### Finding the biaxial strain in the (10-10) plane that gives Te (P3_221) a chosen density

At which biaxial strain in the (10-10) plane does the density of Te (P3_221) reach 6.68 g/cm³, within 0.01 g/cm³? Calculations with PBE+D3(BJ) in GPAW answer this. Calculations are available only at the following settings: -2, -1, 0, +1 and +2 %.

A first run at −1 % yields 6.73 g/cm³.

The value so far is too high. Since stretching a crystal usually lowers its density, the next setting should lie on the side this indicates, so we try 0 %. It gives 6.68 g/cm³.

This lies close enough to the target, and we stop here.